## Biaxial strain in the (0001) plane as a handle on the mean nearest-neighbour distance of ScInN2 (R-3m)

We look for the biaxial strain in the (0001) plane that gives ScInN2 (R-3m) a mean nearest-neighbour distance of 2.2898 Å, within 0.0020 Å, using PBEsol calculations in the unnamed plane-wave code. Runs can only be set up at the following settings: -1, 0, +1 and +2 %.

We start at 0 % and obtain 2.2657 Å. So far the result is too low, and it is known that stretching a crystal usually moves its atoms apart. The search therefore continues with +2 % and obtains 2.2884 Å. That is close enough to 2.2898 Å to lie within the tolerance, so the search stops after two runs.